Using GPAW 26.7.0 with HSE06@PBE, the band gap was computed candidate by candidate to find which of 17 crystals of four elements comes to 2.2 eV within 0.2 eV. For every crystal, the structure entering these calculations had first been relaxed with r2SCAN. Each candidate's mean atomic mass, known before the search, is shown below.

| candidate | mean atomic mass (u) |
|---|---|
| Mg3Cd3SeS5 (P3m1) | 54.1 |
| Ba2Sn3PbO9 (P4/mmm) | 65.5 |
| Mg2ZnCdO4 (Pm) | 36.3 |
| HfSnSO2 (P4/mmm) | 72.3 |
| AlTlCdTe4 (I-4) | 122.0 |
| CsZnAs3O6 (R3) | 47.2 |
| ZnCdHgTe3 (Cm) | 126.9 |
| Al2Ga3InN6 (Pm) | 38.5 |
| KInP2S7 (C2) | 40.0 |
| NaLiSn4Cl10 (I422) | 53.7 |
| Ge8Te3Se2S3 (C2/m) | 76.1 |
| Ba2LaSbO6 (C2/m) | 63.1 |
| LuAlGa2O6 (R3) | 43.7 |
| Ag2SbPS6 (Cm) | 56.1 |
| Ca2ZrSnO6 (Fm-3m) | 38.6 |
| CsRbIn2Cl6 (F-43m) | 66.1 |
| InAgTeS (I2_12_12_1) | 95.6 |

Among crystals of four elements, a higher mean atomic mass has mostly gone with a smaller band gap in earlier results, and the choice of candidates follows this trend. To begin, KInP2S7 is taken, giving a band gap of 3.1 eV. The value lies above the target. The search therefore moves to Mg3Cd3SeS5, whose mean atomic mass of 54.1 u is higher, and obtains 2.1 eV. Because this result lies within the tolerance, this crystal is the one sought, identified after two runs.